### Search over pressure for a chosen band gap in As2H2C9S2Cl2 (P-1)

The question is which pressure gives As2H2C9S2Cl2 (P-1) a band gap of 2.09 eV, within 0.02 eV. It is answered by calculations with RS-DDH, carried out in the unnamed plane-wave code. The geometries were taken from an earlier relaxation with r2SCAN+D3(BJ). Calculations are available only at the following settings: 0, 0.5, 1 and 2 GPa.

The first setting tried is 2 GPa, and the value there is 1.76 eV. With the first value too low at an end of the available range, all remaining settings lie on one side of it. Next comes 1 GPa, at which the result is 1.91 eV. A linear estimate from the last two runs puts the target at about −0.20 GPa. The closest setting available is 0 GPa, and it gives 2.08 eV. That is close enough to 2.09 eV, and no further runs are made. In total three runs were needed.